The pressure is varied until the mean nearest-neighbour distance of ZrHf2Se6 (P-31m) equals 2.6489 Å to within 0.0020 Å. Each run is a calculation with r2SCAN+rVV10 in VASP. Calculations are available only at the following settings: 0, 1.5, 3 and 6 GPa.

The search begins at 0 GPa, where the result is 2.6693 Å. With the value too high, the relation that pressure usually brings the atoms closer together determines the side on which to continue. The run at 1.5 GPa returns 2.6591 Å.

Fitting a straight line to the two most recent runs gives an estimate of about 3.0 GPa. The nearest setting that can be used is 3 GPa, where the result is 2.6496 Å. The result matches the target within the tolerance, and the workflow stops after three runs.